Using G0W0@PBE in ABINIT, we search for the biaxial strain in the (0001) plane at which the band gap of Al2InN3 (P3m1) equals 2.020 eV within 0.010 eV. The crystal structures were relaxed beforehand with PBEsol. The available settings are limited to -4.5, -3, -1.5 and 0 %.

The first run, at 0 %, gives 2.084 eV. Since the first run, at an extreme setting, came out too high, settings on only one side are left. Next: -1.5 %, giving 2.019 eV. The target, 2.020 eV, is met within tolerance. Search complete.